**Finding the pressure at which Al2AsP (R3m) has a given mean nearest-neighbour distance**

We want the mean nearest-neighbour distance of Al2AsP (R3m) to be 2.392 Å, within 0.001 Å. The question is which pressure gives this. Calculations with PET-MAD-S 1.6 in UPET answer it. A calculation is possible at 0, 0.5, 1, 1.5 and 2 GPa, but at no other setting.

At 0 GPa, the first calculation gives 2.396 Å. The value so far is too high. We know that pressure usually brings the atoms closer together. So the next setting is 1 GPa, on the side this points to. It gives 2.386 Å.

A linear estimate from the last two runs gives about 0.40 GPa. The nearest available setting is 0.5 GPa. There we get 2.391 Å. The result lies within the tolerance. We are done after three runs.

The table below lists all runs described above, in the order in which they were made.

```
pressure (GPa)	mean nearest-neighbour distance (Å)
0	2.396
1	2.386
0.5	2.391
```